The task is to find the share of As replaced by P at which AlAsO4 (P3_121) has a band gap of 3.87 eV, within 0.09 eV, using PBEsol in Quantum ESPRESSO. Calculations are available only at the following settings: 0, 33.3, 66.7 and 100 %.

A first run is made at 33.3 %. It gives 4.15 eV. This is too high, and one run does not show which way to go. A second run at 0 % gives 3.93 eV. The result meets the target of 3.87 eV within the tolerance, so no further run is needed. The search took two runs.